Here is the search for a density of states near the Fermi level of 0.16 states/eV per atom, within 0.03 states/eV per atom, among 10 crystals with the cubic perovskite structure. Each candidate was calculated in turn with PBE in SIESTA.

Earlier calculations already give the mean nearest-neighbour distance of every candidate, listed below.

<table>
<tr><th>candidate</th><th>mean nearest-neighbour distance (Å)</th></tr>
<tr><td>CaFeO3</td><td>2.05</td></tr>
<tr><td>CaVO3</td><td>2.06</td></tr>
<tr><td>CaNiH3</td><td>1.91</td></tr>
<tr><td>SrFeO3</td><td>2.09</td></tr>
<tr><td>BaSnN3</td><td>2.35</td></tr>
<tr><td>TiInO3</td><td>2.12</td></tr>
<tr><td>BaFeO3</td><td>2.14</td></tr>
<tr><td>BaMoO3</td><td>2.20</td></tr>
<tr><td>SrNbO3</td><td>2.20</td></tr>
<tr><td>KFeF3</td><td>2.25</td></tr>
</table>

For crystals with the cubic perovskite structure, previous results suggest that the mean nearest-neighbour distance and the density of states near the Fermi level mostly rise together. Candidates with a larger mean nearest-neighbour distance should therefore have a higher density of states near the Fermi level, and I chose on that basis. Starting with CaVO3, I got a density of states near the Fermi level of 0.32 states/eV per atom. That is too high, so the next candidate needed a smaller mean nearest-neighbour distance: CaFeO3, with 2.05 Å. It gave 0.21 states/eV per atom. With the result too high, CaNiH3 came next because of its smaller mean nearest-neighbour distance (1.91 Å). It gave 0.18 states/eV per atom. This one fits, and the search ended after three runs.